Using UPET with PET-OMat-S, we search for the biaxial strain in the (001) plane that brings the strain normal to the plane of CoNiSiGe (P2_1) to -1.9 % within 0.2 %. Calculations are available only at -2, -1, +1 and +2 %.

The search begins at -2 %, with a result of 2.5 %.

The value obtained so far is too high. It is known that a crystal that is stretched in a plane usually gets thinner across it, so the search moves to -1 % and obtains 1.1 %.

Drawing a straight line through the last two results points to about +1.1 %. The run at +1 %, closest to this, gives -1.0 %.

From a straight line through the last two runs, the target lies near +1.9 %. Running at the nearest setting, +2 %, yields -1.9 %.

This value falls inside the tolerance, which concludes the search.